This search asks at which biaxial strain in the (001) plane MnFe3B4 (Pm) reaches a strain normal to the plane of −0.7 %, within 0.2 %. UPET with PET-OMat-S supplies the values. The available runs use -2, -1, +1 and +2 %, and nothing lies in between.

Starting at +2 %, we find −1.6 %.

The current result is too low. Since a crystal that is stretched in a plane usually gets thinner across it, the next run moves to +1 %, which gives −0.8 %.

This lies within the tolerance, so the search stops after two runs.